This part of the data set records a search for the biaxial strain in the (0001) plane that brings the band gap of GaSe (P-6m2) to 1.242 eV, to within 0.040 eV, using calculations with HSE06@PBE in GPAW. The calculations start from crystal structures that had previously been relaxed with PBE+D3(BJ). Calculations in this data set can be run only at 0, +1, +2 and +3 %, and no intermediate settings are available.

The search begins at 0 %, where the result is 1.495 eV. The search began at one end of the settings, where the result turned out too high. Only one direction was left open after that, and the following run, at +1 %, gave 1.237 eV. This is within the tolerance of the target, so the search ended here after two runs. By interpolation between the calculated points, the value would be exactly 1.242 eV at about +0.98 %.